Searching crystals of space group Cm for a given band gap

I wanted one of 12 crystals of space group Cm with a band gap of 3.2 eV, within 0.1 eV. The candidates were calculated one by one with PBE in Quantum ESPRESSO 7.5.

Here are the candidates with their known mean atomic mass:

```
candidate    mean atomic mass (u)
Na4SiGeO6                      24
Mg2Cd3Te4Se                    98
Al5InAs3P3                     47
Sc3AlO6                        26
TiTaSiGe                       82
Zr3Hf2MoN6                     68
La2LuAlO6                      58
AlGaIn4As5P                    80
In6PN5                         66
AlB4SbAs4                      49
ZnPb4Te3S2                    134
Y2ScGaN4                       44
```

Earlier results for crystals of space group Cm show that a higher mean atomic mass mostly goes with a smaller band gap, so that's a useful guide for picking the next candidate.

Starting with Y2ScGaN4, the calculated band gap is 0.8 eV. Too low. Moving to a lower mean atomic mass, the next candidate is Na4SiGeO6 (24 u), which gives 3.3 eV. This one meets the target of 3.2 eV, so the search ends here after two runs.